## SiGe (Imm2): finding the biaxial strain in the (001) plane for a given in-plane stress

The in-plane stress of SiGe (Imm2) is to be brought to 2.869 GPa, within 0.300 GPa, by choosing the biaxial strain in the (001) plane. Each run is a Tersoff calculation in LAMMPS. The available settings are -2, -1, +1 and +2 %. Runs cannot be performed anywhere else.

Starting at +2 %, the calculation gives 3.480 GPa. So far the result is too high, and more stretching needs more tensile stress. This points to -1 %, where we obtain -1.919 GPa. The target lies between the results at -1 % and +2 %, so we try +1 %, in between. It gives 1.793 GPa. Neither +1 % nor +2 % gives a result within the tolerance, although the target of 2.869 GPa lies between them and no setting exists in between. The closest result is that of +2 %, namely 3.480 GPa. A straight line through the two results meets the target at about +1.6 %.

All the runs mentioned so far are given in the table below, in the order of calculation.

```
strain (%),in-plane stress (GPa)
2,3.480
-1,-1.919
1,1.793
```